### Finding a target effective hole mass among crystals of space group R3m

The question here was which of the 10 crystals of space group R3m reaches an effective hole mass of 0.334 mₑ to within 0.050 mₑ. I used PBE in CP2K and calculated the candidates one after the other.

From earlier calculations, I already knew the band gap of each candidate. These values are listed here:

```
candidate  band gap (eV)
Si3Sn2C5             0.9
Y2ScAl2N5            2.2
YSc2InN4             0.8
SiPbC2               0.7
Al2In3N5             0.4
CaSnS3               0.3
Sc2ZnO4              2.8
Mg2HfTiO6            1.8
MgPbSeS              0.8
HfSi4C5              1.1
```

For crystals of space group R3m, earlier results suggest that the effective hole mass is mostly larger when the band gap is larger. I used this rule to pick candidates.

The first candidate I calculated was YSc2InN4, and its effective hole mass came out as 0.420 mₑ.

To bring the result down, I went to SiPbC2, which has a smaller band gap (0.7 eV). Its result was 0.359 mₑ.

This crystal is the one I was looking for, so the search ended there.